### Finding the strain along [0001] under uniaxial stress that gives Zn8TeSe7 (R3m) the wanted volume per atom

To find out at which strain along [0001] under uniaxial stress the volume per atom of Zn8TeSe7 (R3m) equals 23.695 Å³ within 0.020 Å³, a series of Stillinger-Weber runs was made in LAMMPS. We only have calculations at -1.5, -0.75, 0, +0.75 and +1.5 %, so those are the settings to choose from.

At 0 %, the first result is 23.593 Å³.

So far the result is too low. We know that stretching a crystal usually gives it more volume, so the search moves to +0.75 %. That run gives 23.687 Å³. That is within the tolerance, so the search stops here.